The question is at which biaxial strain in the (0001) plane the mean nearest-neighbour distance of WTeS (R3m) reaches 2.519 Å, within 0.001 Å. It is answered by calculations with r2SCAN+rVV10 in VASP. At settings other than -0.5, 0, +0.5 and +1 %, no runs could be done.

The first run, at 0 %, gives 2.522 Å. It is known that stretching a crystal usually moves its atoms apart. With the current value too high, the search therefore moves to −0.5 %, where the result is 2.519 Å. The deviation from the target is now within the tolerance, and the search is concluded.